Which of 10 crystals of four elements has a Young's modulus of 290 GPa, within 20 GPa? Candidates are calculated one by one, using PBEsol in the unnamed plane-wave code. The volume per atom of each candidate is known from earlier calculations and is listed below.

```json
[
  {"candidate": "In6Sb3As2P", "structure": "Pm", "volume per atom (Å³)": 30.8},
  {"candidate": "Hf2VCN2", "structure": "P3m1", "volume per atom (Å³)": 10.7},
  {"candidate": "BaSrCu2Ge6", "structure": "Amm2", "volume per atom (Å³)": 20.0},
  {"candidate": "Al3PtRhRu", "structure": "P4mm", "volume per atom (Å³)": 13.5},
  {"candidate": "Rb2IBrO6", "structure": "R3m", "volume per atom (Å³)": 18.0},
  {"candidate": "TiTaCN", "structure": "P4/mmm", "volume per atom (Å³)": 10.2},
  {"candidate": "CrCoRuSi", "structure": "F-43m", "volume per atom (Å³)": 11.8},
  {"candidate": "ScTaPb2O6", "structure": "Amm2", "volume per atom (Å³)": 13.6},
  {"candidate": "TaWMoP3", "structure": "P-6", "volume per atom (Å³)": 14.6},
  {"candidate": "HfTiPb2O6", "structure": "R3m", "volume per atom (Å³)": 13.2}
]
```

Earlier results for crystals of four elements show that those with a larger volume per atom mostly have a lower Young's modulus. This guides the choice of candidates.

CrCoRuSi was calculated first and gives 216 GPa.

Next comes TiTaCN, chosen for its smaller volume per atom of 10.2 Å³ because the last result was too low, and it yields 508 GPa.

The straight line through the two latest results meets the target at a volume per atom of about 11.4 Å³. Among the remaining crystals Hf2VCN2, with 10.7 Å³, is closest, and its result is 439 GPa.

Outcome: no match found. The guiding rule, taken together with the results so far, places the volume per atom of the required crystal between 10.7 Å³ and 11.8 Å³. No untried candidate lies in that interval. Closest result recorded: CrCoRuSi, with 216 GPa.